Searching among crystals of three elements for a target effective hole mass

Task: among 9 crystals of three elements, find one with an effective hole mass of 1.3 mₑ to within 0.1 mₑ. Candidates are calculated one after another with r2SCAN in VASP.

Below is the band gap per candidate, as found in earlier calculations.

```
candidate  structure  band gap (eV)
MoPbO4        I4_1/a            3.0
MgCd2Se3      Cmc2_1            1.7
Ga2AsP           R3m            1.4
Si6Ge5Sn        P3m1            0.3
LiAlSe2          R3m            1.3
Al6As5P           Pm            1.7
HfSiO4          P321            5.1
LiBiO3           R-3            1.7
LuTaO4          Cmmm            3.2
```

The choice is guided by earlier results for crystals of three elements, where a larger band gap mostly came with a larger effective hole mass.

The first run is LiAlSe2, giving 0.7 mₑ. That falls short. Trying a larger band gap with Al6As5P (1.7 eV) gives 0.3 mₑ. That went the wrong way for Al6As5P. Band gap clearly isn't the whole story, but the search goes on. With the result too low, the search moves to MoPbO4, whose band gap of 3.0 eV is larger, and obtains 1.3 mₑ. So this crystal is the one the search was after. Done after three runs.